NaCdSb (Pnma): mean nearest-neighbour distance controlled by biaxial strain in the (100) plane

Which biaxial strain in the (100) plane gives NaCdSb (Pnma) a mean nearest-neighbour distance of 2.9769 Å, to within 0.0040 Å? r2SCAN runs in the unnamed code settle this. The accessible settings are limited to -2.4, -1.2, 0, +1.2 and +2.4 %.

The search starts at 0 %, which gives 2.9968 Å. The result so far is too high. As stretching a crystal usually moves its atoms apart, the search moves to −2.4 %, which yields 2.9540 Å. Drawing a straight line through the last two results puts the target near −1.1 %. The run at −1.2 %, the nearest setting, gives 2.9753 Å. The result is close enough to 2.9769 Å, and the search is complete after three runs.